Tuning the lattice parameter a of W5Mo2N7 (P-6m2) by pressure

Target: a lattice parameter a of 2.8377 Å for W5Mo2N7 (P-6m2), within 0.0008 Å. Variable: pressure. Method: PBEsol in VASP. The set of possible settings is fixed. It consists of 0, 2, 4 and 6 GPa.

The first run is at 0 GPa. It gives 2.8481 Å.

Because pressure usually shortens the lattice parameters and the current value is too high, the next setting to try is 4 GPa. This yields 2.8377 Å.

The tolerance is met. The search stops here.